## The density of crystals that contain arsenic compared with a target value

A crystal with a density of 6.2 g/cm³, to within 0.1 g/cm³, is to be found among 13 crystals that contain arsenic. Each candidate is calculated in turn with LAK in VASP.

For all candidates, the mean atomic mass is known beforehand. The values are listed below.

| candidate | mean atomic mass (u) |
|---|---|
| GaAs3N4 (P-4m2) | 44 |
| Ga3As2P (I-4m2) | 65 |
| Al2GaAs3 (I-4m2) | 58 |
| ZnTlAsSe (R3m) | 106 |
| AlInAs2 (P3m1) | 73 |
| AlIn2AsP2 (P3m1) | 66 |
| In2BAsP2 (P3m1) | 63 |
| AlAs (zinc blende) | 51 |
| CaCd2As2 (P-3m1) | 83 |
| Al2AsN (P-4m2) | 36 |
| GaInAsN (Pm) | 68 |
| Ga5As4P (I-4m2) | 68 |
| GaAlAs2 (R-3m) | 62 |

A trend known from earlier results for crystals that contain arsenic was used: a higher mean atomic mass mostly goes with a higher density.

1. First, Al2AsN is calculated, giving a density of 3.7 g/cm³.
2. With the result too low, CaCd2As2 is taken next, as its mean atomic mass of 83 u is higher. It gives 5.4 g/cm³.
3. The straight line through the two latest results indicates a mean atomic mass of about 105 u. Among those left, ZnTlAsSe, at 106 u, is nearest. It yields 6.2 g/cm³.

The target 6.2 g/cm³ is thereby met, so this crystal was taken as the one looked for.